The aim was to find the biaxial strain in the (100) plane for which the maximum zone-centre phonon frequency without LO shift of ZnAgPt2 (Pmmm) equals 195 cm⁻¹ to within 1 cm⁻¹. To this end, PET-MAD-S 1.6 calculations were run with UPET. Only the settings -2, -1, 0, +1 and +2 % can be used for the runs.

A first calculation was made at 0 %, yielding 189 cm⁻¹. The first value lies below the target. To establish which way to proceed, a second run was carried out at +2 %. The result was 180 cm⁻¹.

The last two results, joined by a straight line, place the target at about -1.3 %. At -1 %, the nearest setting available, 192 cm⁻¹ was obtained. According to a straight line through the last two runs, the target lies at about -1.8 %. The closest setting available, -2 %, gave 195 cm⁻¹. The tolerance is met, and the search is concluded with four runs in total.